Setting the maximum zone-centre phonon frequency without LO shift of TaAs2 (C2/m) by biaxial strain in the (010) plane

We want the biaxial strain in the (010) plane at which TaAs2 (C2/m) has a maximum zone-centre phonon frequency without LO shift of 295.7 cm⁻¹, give or take 1.0 cm⁻¹. I used PET-OMAD-S+D3(BJ) in UPET 0.3.1 to find it. Any run would have to use one of -0.8, 0, +0.8 and +1.6 %.

At 0 %, the first result is 285.3 cm⁻¹.
That lies below the target. A second run at +0.8 % was needed to find the direction. It gives 276.2 cm⁻¹.
The linear estimate from the last two runs is about -0.91 %. I used -0.8 %, the closest setting, and got 295.0 cm⁻¹.
This is close enough to 295.7 cm⁻¹. The search ends after three runs.